Searching films with (110) faces that contain molybdenum for a given surface energy

Among 10 films with (110) faces that contain molybdenum, the search looks for one with a surface energy of 3.050 J/m² (within 0.050 J/m²). Each candidate is calculated separately with PBE in Quantum ESPRESSO. The table below lists the mean nearest-neighbour distance of each candidate, taken from earlier calculations.

| candidate | crystal structure | film | mean nearest-neighbour distance (Å) |
|---|---|---|---|
| CoMoSi(110) | half-Heusler | 9.8 Å | 2.332 |
| WMo6(110) | C2/m | 13.0 Å | 2.645 |
| NiMo(110) | P4/nmm | 11.1 Å | 2.507 |
| TaMo2(110) | Fmmm | 5.3 Å | 2.543 |
| Mo6C5(110) | C2/m | 8.9 Å | 2.012 |
| WMo(110) | CsCl type | 4.5 Å | 2.583 |
| TaW2Mo2(110) | I4/mmm | 6.8 Å | 2.681 |
| TiMo4(110) | I4/m | 5.0 Å | 2.532 |
| MoSiGe(110) | I4mm | 9.3 Å | 2.565 |
| NiMoSi(110) | half-Heusler | 9.9 Å | 2.378 |

Within films with (110) faces that contain molybdenum, previous results show a link between the two properties: a larger mean nearest-neighbour distance mostly means a higher surface energy. The next candidate is chosen with this in mind.

The first candidate is TaMo2(110), and its surface energy comes out as 2.960 J/m². To bring the result up, the search picks a crystal with a larger mean nearest-neighbour distance: WMo(110) (2.583 Å). It gives 2.880 J/m². The result for WMo(110) moved away from the target, against the rule of thumb. So the mean nearest-neighbour distance is not all that counts, and the search continues. To bring the result up, the search picks a crystal with a larger mean nearest-neighbour distance: WMo6(110) (2.645 Å). It gives 3.026 J/m². This crystal meets the target of 3.050 J/m², which ends the search.